# Screening crystals that contain niobium for a chosen formation energy

Among 10 crystals that contain niobium, I want the one whose formation energy comes to −0.50 eV/atom within 0.04 eV/atom. The formation energy is calculated with RPA@r2SCAN in VASP, candidate by candidate. The geometries come from an earlier relaxation with r2SCAN. I already have the mean atomic mass for each of them:

| candidate | mean atomic mass (u) |
|---|---|
| Nb3Ag (Fm-3m) | 97 |
| HfNbAlN3 (P3m1) | 57 |
| NbTlPt (half-Heusler) | 164 |
| NbInPt (half-Heusler) | 134 |
| NbRe (Cmmm) | 140 |
| NbSe (NiAs type) | 86 |
| NbGaPt (half-Heusler) | 119 |
| NbRuAs (half-Heusler) | 90 |
| NbVN2 (Pmm2) | 43 |
| NbPd2 (I4/mmm) | 102 |

For crystals that contain niobium, earlier results suggest that the formation energy is mostly higher where the mean atomic mass is higher. I pick candidates on that basis. I start with NbTlPt: −0.16 eV/atom. Too high. I switch to a lower mean atomic mass, choosing NbRe at 140 u: −0.18 eV/atom. Above target, so I go to NbGaPt, with a lower mean atomic mass of 119 u, and get −0.63 eV/atom. Drawing a straight line through the last two points, I expect the target near a mean atomic mass of 125 u. I take NbInPt (134 u) and get −0.47 eV/atom. It matches −0.50 eV/atom within the tolerance, so this is the crystal I wanted.